Exercise: at which share of Pb replaced by Hg does the band gap of PbF2 (fluorite) reach 3.65 eV, within 0.30 eV? Calculations with PBEsol in Quantum ESPRESSO 7.5 answer this. The available settings are limited to 0, 25, 50 and 75 %.

We begin at 75 % and obtain 1.62 eV. Result of the first run: too low, at the end of the range. Hence the search continues on the one remaining side, with 50 %, which gives 1.70 eV. Right direction, but not far enough. Going on to 25 % gives 2.98 eV. The last step went the right way but not far enough, so the next run is at 0 %, further on. It gives 4.31 eV. Result: no setting found. The neighbours 0 % and 25 % bracket 3.65 eV, both outside the tolerance, and 0 % comes closer, at 4.31 eV. Interpolating linearly, 3.65 eV would be reached at about 12 %.